**Adjusting the pressure to set the volume per atom of BN (P6_3/mmc)**

Calculations with rev-vdW-DF2 in VASP 6.6.1 were made to find at which pressure the volume per atom of BN (P6_3/mmc) would come to 8.70 Å³, with a tolerance of 0.03 Å³. No settings other than 0, 1, 2 and 4 GPa could be used for the runs.

A first run was made at 0 GPa. It gave 8.93 Å³. Because pressure lowers the volume per atom, and the value up to this point was too high, 2 GPa was taken as the next setting. It yielded 8.52 Å³.

The last two runs, joined by a straight line, pointed to about 1.1 GPa. The next run was therefore made at 1 GPa, the nearest setting available, and gave 8.70 Å³. This lay within the tolerance of the target, and the search ended there after three runs.